Calculations with PBE in GPAW 26.7.0 are made, candidate by candidate, to find which of 11 crystals that contain sulfur reaches a minimum direct gap of 2.3 eV within 0.1 eV.

The table below lists the known mean atomic mass of each candidate.

\begin{tabular}{lr}
\hline
candidate & mean atomic mass (u) \\
\hline
KTaSO2 (P4mm) & 57 \\
Zn3Cd3TeSe3S2 (P31m) & 80 \\
Zn6TeS5 (P3m1) & 57 \\
CsNa2S3 (Amm2) & 46 \\
LiScS2 (R3m) & 29 \\
Ge2TeS (Cm) & 76 \\
Ag6TeSCl2 (C2) & 88 \\
GePb2SeS2 (P3m1) & 105 \\
Zr2SN2 (P6\_3/mmc) & 49 \\
Rb2Al2SO3 (R-3m) & 38 \\
Ge4SnTe4S (Cm) & 95 \\
\hline
\end{tabular}

For crystals that contain sulfur, earlier results indicate that the minimum direct gap is mostly smaller where the mean atomic mass is higher. Candidates are chosen accordingly.

The search starts with GePb2SeS2, which gives 0.5 eV. A lower mean atomic mass is sought because the last value is too low. The candidate KTaSO2 (57 u) is taken and gives 2.3 eV. The crystal sought is thereby found, and no further candidates are examined.